## Target maximum zone-centre phonon frequency without LO shift: candidates from crystals of space group P-43m

Aim: find among 11 crystals of space group P-43m one whose maximum zone-centre phonon frequency without LO shift is 570.7 cm⁻¹, within 20.0 cm⁻¹. Candidates are run one by one with GFN1-xTB in tblite.

Earlier calculations give the following values of volume per atom for the candidates.

\begin{tabular}{lr}
\hline
candidate & volume per atom (Å³) \\
\hline
NaAg3Cl4 & 26.8 \\
InB3As4 & 16.4 \\
Ge7Sn & 25.2 \\
Al4As3P & 21.5 \\
InB3N4 & 8.2 \\
Al4AsP3 & 21.4 \\
In4As3P & 27.7 \\
Ge5Sn3 & 27.1 \\
InB3P4 & 15.6 \\
Ga3SbN4 & 13.6 \\
Ge7C & 21.3 \\
\hline
\end{tabular}

For crystals of space group P-43m, earlier data show a lower maximum zone-centre phonon frequency without LO shift mostly accompanying a larger volume per atom. That trend informs which candidate comes next.

Starting with Al4AsP3: 379.9 cm⁻¹. That is too low, so a crystal with a smaller volume per atom is next: InB3P4, whose volume per atom is 15.6 Å³. It gives 620.0 cm⁻¹. On a straight line through the last two results, the target would lie at a volume per atom of roughly 16.8 Å³. Among the remaining candidates InB3As4 comes closest, with 16.4 Å³. It gives 577.2 cm⁻¹. This crystal meets the target of 570.7 cm⁻¹, so no further candidates need checking.